**In search of the right biaxial strain in the (0001) plane: the mean nearest-neighbour distance of HfMoN2 (P-6m2)**

Calculations with PBEsol, performed in Quantum ESPRESSO, are used to locate the biaxial strain in the (0001) plane at which HfMoN2 (P-6m2) has a mean nearest-neighbour distance of 2.0487 Å, within 0.0050 Å. Within this study, a crystal can be computed at -4.5, -3, -1.5 and 0 % only.

A first calculation at 0 % yields 2.0823 Å. It is well established that stretching a crystal usually moves its atoms apart. As the current result was too high, the setting -3 % was the sensible next choice, and it returned 2.0199 Å.

A linear estimate from the two most recent results points to roughly -1.6 %. The closest setting that can be used is -1.5 %, and it yields 2.0511 Å. The result falls within the tolerance, which concludes the search.